### The biaxial strain in the (0001) plane at which MoSnS4 (P-6m2) reaches a chosen density

We look for the biaxial strain in the (0001) plane that brings the density of MoSnS4 (P-6m2) to 4.708 g/cm³, allowing a deviation of 0.020 g/cm³. The runs are vdW-DF-C09 calculations carried out in SIESTA. Calculations are available only at -2.4, -1.2, 0, +1.2 and +2.4 %, so the answer has to be chosen from among these settings.

A first calculation at 0 % yields 4.865 g/cm³.
The result up to now is too high. It is known that stretching a crystal usually lowers its density, so the setting should be changed in that sense, and we therefore try +1.2 %, obtaining 4.779 g/cm³.
Taking the last two runs as points on a straight line puts the target at roughly +2.2 %. Running at +2.4 %, as near to that as the settings allow, gives 4.696 g/cm³.
That is close enough to the target, and the search is complete after three runs.